Selecting from sulfur-doped crystals that contain chlorine by maximum gap near the Fermi level

We have 13 sulfur-doped crystals that contain chlorine and want one with a maximum gap near the Fermi level of 0.8 eV, allowing 0.1 eV. Calculations with r2SCAN in VASP 6.6.1 are made for one candidate at a time.

We start from values of change in volume per atom that were already calculated for every candidate:

```
candidate	crystal structure	defect	change in volume (%)
K2BrCl	R-3m	S-doped, cell of 28 atoms	0.7
Mg4AsBr3Cl2	P-62m	S-doped, cell of 30 atoms	0.5
MgZn3Cl8	P1	S-doped, cell of 24 atoms	-0.9
KCl	CsCl type	S-doped, cell of 32 atoms	0.6
NaCl	rock salt	S-doped, cell of 32 atoms	0.7
PbClF	P4/nmm	S-doped, cell of 24 atoms	0.4
Ca3AsCl3	Pm-3m	S-doped, cell of 28 atoms	0.0
Na4AgCl5	Immm	S-doped, cell of 30 atoms	-0.7
InCl	Cmcm	S-doped, cell of 24 atoms	-5.3
SrCl2	fluorite	S-doped, cell of 24 atoms	0.4
SrClF	P4/nmm	S-doped, cell of 24 atoms	0.8
CsClO3	R3m	S-doped, cell of 35 atoms	0.2
CdHClO	P6_3mc	S-doped, cell of 32 atoms	0.3
```

A useful guide comes from earlier results for sulfur-doped crystals that contain chlorine. Those with a larger change in volume per atom mostly have a larger maximum gap near the Fermi level, so we pick candidates with this in mind. The first candidate is S-doped KCl, and its maximum gap near the Fermi level comes out as 4.6 eV. This is too high, so we turn to a crystal with a smaller change in volume per atom: S-doped MgZn3Cl8, whose change in volume per atom is −0.9 %. It gives 3.0 eV. Since we are above the target, we choose a crystal with a smaller change in volume per atom. S-doped InCl, at −5.3 %, gives 0.8 eV. The search is finished, since this crystal comes close enough to 0.8 eV. It took three runs.